### Choice of biaxial strain in the (001) plane for a target mean nearest-neighbour distance in Ge (diamond)

The task in this entry is to find the biaxial strain in the (001) plane at which the mean nearest-neighbour distance of Ge (diamond) comes to 2.48 Å, with a tolerance of 0.01 Å. I use Tersoff in LAMMPS 22 Jul 2025. I can only run calculations at the following settings: -2.4, -1.2, 0, +1.2 and +2.4 %.

Beginning with -2.4 %, I get 2.42 Å. The value so far is too low. Since stretching a crystal usually moves its atoms apart, I move to 0 %, which gives 2.45 Å. The linear estimate through the last two points is +2.4 %. Taking the nearest available setting, +2.4 %, I obtain 2.48 Å. This is within the tolerance, so I stop here.